Biaxial strain in the (001) plane as a control parameter for the volume per atom of RuGe (P2_13)

The target is a volume per atom of 13.81 Å³ for RuGe (P2_13), with an accepted deviation of 0.04 Å³. The required biaxial strain in the (001) plane is found from a series of PBEsol calculations in VASP 6.6.1. The available settings are limited to -3, -1.5, 0, +1.5 and +3 %, and no runs are possible at other values.

The first run is made at -1.5 % and gives 13.93 Å³.
So far the result is too high. It is known that stretching a crystal usually gives it more volume. The search is therefore moved to -3 %, and 13.79 Å³ is obtained.
The target is thereby met within the tolerance, so no further runs are made.
Interpolating between the calculated points, the setting for exactly 13.81 Å³ is estimated to be about -2.79 %.